### A target band gap among crystals of three elements

So here's the problem: of 11 crystals of three elements, which one has a band gap of 2.18 eV, to within 0.10 eV? We'll compute the band gap one candidate at a time, with PBE0@PBE in GPAW 26.7.0. Before these calculations, the crystal structures had already been relaxed with r2SCAN. The mean atomic mass of every candidate is known in advance, so here it is.

\begin{tabular}{lrr}
\hline
candidate & structure & mean atomic mass (u) \\
\hline
ZrSiO4 & R-3m & 30.6 \\
Bi3AsSe3 & R3m & 134.1 \\
CsK2Bi & Heusler & 105.0 \\
GaAlN2 & Cm & 31.2 \\
TaNbO5 & Pmn2\_1 & 50.6 \\
K2PdCl4 & P4/mmm & 46.6 \\
SrZrO3 & cubic perovskite & 45.4 \\
CsK2Sb & Heusler & 83.2 \\
Ga3InN4 & P6\_3mc & 47.5 \\
KNbSe3 & R3m & 73.8 \\
CdAl2O4 & spinel & 32.9 \\
\hline
\end{tabular}

We can lean on what is known for crystals of three elements. There, those with a higher mean atomic mass have mostly shown a smaller band gap, and this guides the choice.

The first candidate is GaAlN2, which gives 5.01 eV.

The result is above the target, so we pick a crystal with a higher mean atomic mass, namely CsK2Sb at 83.2 u, and get 2.18 eV.

That is within the tolerance, so this crystal is the one we were looking for, found after two runs.